# Tuning the mean nearest-neighbour distance of TaMo (Cmmm) by biaxial strain in the (100) plane

At what biaxial strain in the (100) plane does the mean nearest-neighbour distance of TaMo (Cmmm) reach 2.7973 Å, within 0.0010 Å? Calculations with EAM in LAMMPS 22 Jul 2025 were used to find out. Calculations are available only at the following settings: 0, +0.75, +1.5 and +2.25 %.

Starting from 0 %, the first result is 2.7795 Å. The value so far is too low. Since stretching a crystal usually moves its atoms apart, the next setting to try is +1.5 %, which gives 2.7927 Å.

A straight line through the last two runs reaches the target at about +2.02 %. The nearest available setting is +2.25 %, which gives 2.7999 Å. The search ends without a match. Settings +1.5 % and +2.25 % sit next to each other and bracket the target of 2.7973 Å, yet both miss it by more than the tolerance. Of the two, +2.25 % comes closest at 2.7999 Å, and linear interpolation puts the target at roughly +1.98 %.